We look for a Grüneisen parameter of 1.6, within 0.1, among 10 crystals that contain selenium. Each candidate is calculated separately. The method is PBEsol, the program VASP. The table shows the shear modulus for each candidate. These values come from earlier calculations.

| candidate | structure | shear modulus (GPa) |
|---|---|---|
| Y4Se3S | Pm-3m | 37.3 |
| MgCdSe2 | P3m1 | 14.5 |
| Bi4Se3 | R-3m | 20.9 |
| SiSe2 | I-42d | 15.3 |
| Cd4Se3S | Cm | 15.2 |
| ZnGaInSe4 | I-4 | 21.8 |
| ZnBeSe2 | P-4m2 | 38.0 |
| YTlSe2 | R-3m | 26.1 |
| Al2CdSe4 | I-4 | 20.1 |
| Ca2TeSe | P4/mmm | 29.0 |

Among crystals that contain selenium, a higher shear modulus mostly goes with a larger Grüneisen parameter. Earlier results show this. It guides our choice.

The first candidate is ZnGaInSe4. Its Grüneisen parameter comes out as 0.6. This lies below the target. So we move to a higher shear modulus. Y4Se3S has 37.3 GPa and gives 2.0. This lies above the target. So we move to a lower shear modulus. Ca2TeSe has 29.0 GPa and gives 1.6. With this crystal the search is complete.